### Search over pressure for the minimum direct gap of ZnSiN2 (R3m)

Target: a minimum direct gap of 1.942 eV for ZnSiN2 (R3m), within 0.010 eV. Setting varied: pressure. Method: GLLB-SC in GPAW 26.7.0. The structures used here come from an earlier relaxation with PBE+D3(BJ). The data set covers 0, 3, 6 and 9 GPa and no other settings.

The search begins at 0 GPa, with a result of 1.853 eV. The first result, from an end setting, was too low. Settings on one side are all that is left. We try 6 GPa next. The result is 2.032 eV. The last two runs give a linear estimate of about 3.0 GPa. The next run is at 3 GPa, the nearest available setting. It gives 1.947 eV. The result is within the tolerance, so no further run is needed.

All runs from this search are listed below in the order they were made.

| pressure (GPa) | minimum direct gap (eV) |
|---|---|
| 0 | 1.853 |
| 6 | 2.032 |
| 3 | 1.947 |